**Screening films with (100) faces that contain sulfur for a target band gap**

We search 10 films with (100) faces that contain sulfur for a band gap of 2.021 eV, allowing 0.040 eV. The candidates are calculated one after another with r2SCAN, using VASP. We begin from earlier calculations, which give the following mean nearest-neighbour distance for the candidates.

```
candidate       crystal structure    film  mean nearest-neighbour distance (Å)
MgCd2S3(100)               Pmn2_1   4.1 Å                                2.414
Pb4Te3S(100)                 C2/m  21.8 Å                                3.002
Zn3Se2S(100)               Cmc2_1  11.7 Å                                2.356
ZnCd2SeS2(100)              I-4m2   6.1 Å                                2.433
Zn3TeSeS(100)                Imm2   4.0 Å                                2.345
Cd3SeS2(100)                 Imm2   8.4 Å                                2.512
ThSO(100)                  P4/nmm   5.9 Å                                2.475
CdHgS2(100)                Pmn2_1   4.2 Å                                2.461
Cd2SeS(100)                Pmn2_1   6.4 Å                                2.524
BPS4(100)                     I-4  10.6 Å                                1.938
```

Earlier results for films with (100) faces that contain sulfur show that those with a larger mean nearest-neighbour distance mostly have a smaller band gap. This guides the choice.

We begin with MgCd2S3(100). Its band gap comes out as 2.974 eV.

The result is above the target. We therefore turn to a crystal with a larger mean nearest-neighbour distance, namely Pb4Te3S(100) (3.002 Å), and obtain 1.056 eV.

Too low. A smaller mean nearest-neighbour distance should help, so the next candidate is Cd2SeS(100), with a mean nearest-neighbour distance of 2.524 Å. It gives 2.014 eV.

Its value matches the target of 2.021 eV within the tolerance, and the search stops after three runs.